The aim is to determine the pressure at which the density of GaInSeS (P3m1) reaches 5.24 g/cm³ to within 0.02 g/cm³. The question is addressed through calculations with PBE+D3(BJ) in GPAW. Runs were possible at 0, 1, 2, 3 and 4 GPa only, and the discussion below is confined to these settings.

As a starting point, the calculation at 2 GPa gives 5.12 g/cm³. At 4 GPa, the calculation gives 5.33 g/cm³. This setting was selected because the preceding value was too low and because pressure raises the density. From the last two runs, a linear estimate gives about 3.1 GPa. Of the available settings, 3 GPa lies closest, and it yields 5.23 g/cm³. As this value is within the tolerance of the target, the search is concluded, having required three runs in total.